The density of AuPd (R-3m) depends on the biaxial strain in the (10-10) plane. We seek the setting that gives 14.89 g/cm³, within 0.01 g/cm³, using calculations with PBE in VASP. Runs may be carried out at 0, +0.75, +1.5 and +2.25 %, and at no other settings.

Starting at 0 %, we obtain 15.19 g/cm³. As the value found so far is too high and stretching a crystal usually lowers its density, the search continues with +0.75 %. The result at this setting is 15.09 g/cm³. Drawing a straight line through the two most recent points, we expect the target at roughly +2.25 %. The closest setting we can use is +2.25 %. It gives 14.89 g/cm³. The result is within the tolerance, so the target of 14.89 g/cm³ is met and no further runs are needed.